Finding the biaxial strain in the (0001) plane that gives BaSi2 (CdI2 type) the density we want

For BaSi2 (CdI2 type), we look for the biaxial strain in the (0001) plane that brings the density to 4.24 g/cm³, within 0.01 g/cm³. Each run uses PBE in GPAW. The runs are limited to -4.5, -3, -1.5 and 0 %, and nothing in between.

We start at 0 % and get 4.16 g/cm³. Right now we are too low. Here the physics helps: stretching a crystal usually lowers its density. That points us to -3 %, which gives 4.32 g/cm³. Fitting a straight line to the last two results, we land at roughly -1.5 %. The closest setting is -1.5 %, and there we get 4.24 g/cm³. We are within the tolerance now, so we can stop. In total it takes three runs.